The question is which of 9 films with (10-10) faces has a surface energy of 1.25 J/m², within 0.09 J/m². The surface energy is calculated with MACE-MPA-0 in MACE 0.3.16, one candidate at a time. Previous calculations have already provided the mean nearest-neighbour distance of all candidates, as shown here:

| candidate | crystal structure | film | mean nearest-neighbour distance (Å) |
|---|---|---|---|
| Co2NiSi6(10-10) | P-3m1 | 6.5 Å | 2.281 |
| InAs(10-10) | wurtzite | 3.8 Å | 2.643 |
| Al5GaN6(10-10) | P31m | 4.7 Å | 1.840 |
| InTe(10-10) | NiAs type | 15.0 Å | 3.105 |
| TiCoSi(10-10) | P-62m | 10.4 Å | 2.408 |
| Pd2Si(10-10) | P-62m | 17.0 Å | 2.456 |
| Cu3AuSn4(10-10) | P-3m1 | 10.8 Å | 2.633 |
| VPtSi(10-10) | P6_3/mmc | 14.6 Å | 2.431 |
| Nb2C(10-10) | CdI2 type | 5.4 Å | 2.123 |

Among films with (10-10) faces, a larger mean nearest-neighbour distance has mostly gone together with a lower surface energy in earlier results, and we can use that to pick candidates. The calculation for Cu3AuSn4(10-10), the first candidate, gives 0.58 J/m². Too low. A smaller mean nearest-neighbour distance should help, so TiCoSi(10-10) is next, with a mean nearest-neighbour distance of 2.408 Å, and it gives 2.70 J/m². The result is above the target, so I moved to a crystal with a larger mean nearest-neighbour distance, namely Pd2Si(10-10) (2.456 Å). That gives 1.42 J/m². So the search ends without a hit. Going by the results so far and the rule that guided the search, the crystal we want should have a mean nearest-neighbour distance between 2.456 Å and 2.633 Å, but none of the candidates left untried falls in that window. The closest we got was Pd2Si(10-10)'s, at 1.42 J/m², after three runs.